Which of 12 crystals that contain zirconium reaches a volume per atom of 11.158 Å³, within 0.400 Å³? To answer this, I computed the volume per atom of one candidate at a time with PBEsol in GPAW.

The candidates and their known mean atomic masses are shown in the table below.

```
candidate              mean atomic mass (u)
Zr4AlCd (P-6m2)                        84.0
Zr2MoN3 (P-3m1)                        53.4
ZrSi2GeO8 (C2)                         29.0
ZrTaSiGe (Pmm2)                        93.2
Zr3HfN4 (P4/mmm)                       63.5
ZrPtSi (half-Heusler)                 104.8
Zr2HfTiPb4O12 (Amm2)                   71.5
ZrVSe4 (P4/mmm)                        76.3
ZrCuSiP (P4/nmm)                       53.5
Zr2TaVSi4 (Pmm2)                       65.8
Zr2HfMoSi4 (Pmmm)                      71.2
ZrHf2SiO8 (Amm2)                       50.4
```

Earlier results for crystals that contain zirconium show that those with a higher mean atomic mass mostly have a larger volume per atom. I used this trend to guide the choice of candidates.

My first calculation was for Zr2HfMoSi4, giving 16.479 Å³. That is too high. Moving to a lower mean atomic mass, I calculated ZrHf2SiO8, whose mean atomic mass is 50.4 u, and found 10.653 Å³. Drawing a straight line through the two most recent points, I expect the target at a mean atomic mass of roughly 52.2 u. I therefore calculated Zr2MoN3, whose mean atomic mass of 53.4 u is the closest left, and obtained 11.049 Å³. With this result inside the tolerance, I identified this crystal as the one sought.